# Adjusting the band gap of Ga2AsP (R3m) by varying the biaxial strain in the (0001) plane

Our question concerns Ga2AsP (R3m): for which biaxial strain in the (0001) plane is its band gap equal to 0.72 eV, within a tolerance of 0.02 eV? We answer it by calculation, using FLEUR MaX-R8.1 with LDA (VWN). It should be mentioned that the crystal structures were taken from an earlier relaxation with PBEsol. It should be kept in mind that runs are possible at -1, 0, +1 and +2 % and at no other settings.

Our starting point is 0 %, which gives 0.82 eV. So far the result is too high. To find out which direction lowers it, we try -1 % and obtain 0.90 eV.

The last two runs define a straight line, which crosses the target at approximately +1.2 %. At the nearest available setting, +1 %, we obtain 0.73 eV. The value agrees with the target of 0.72 eV within the tolerance, which concludes the search after three runs.